Tuning the minimum direct gap of W2Mo2SeS7 (single layer) by biaxial strain in its plane

Task: find the biaxial strain in its plane at which W2Mo2SeS7 (single layer) has a minimum direct gap of 1.502 eV ± 0.020 eV, using PBEsol in VASP 6.6.1. All crystal structures had been relaxed with PBE before these calculations. You can run the calculation at 0, +0.5, +1 and +2 %, but at no other setting.

The run at 0 % comes first and returns 1.657 eV. The first run used an end setting of the range and its result was too high, so only settings on one side remain. The next is +1 %, which gives 1.561 eV. A linear estimate based on the last two runs gives about +1.61 %. The closest setting available is +2 %, with 1.464 eV. The search ends without a match. +1 % and +2 % are adjacent settings whose results bracket 1.502 eV, but neither is within the tolerance. Closest: +2 %, giving 1.464 eV. A straight line between the two reaches the target near +1.61 %.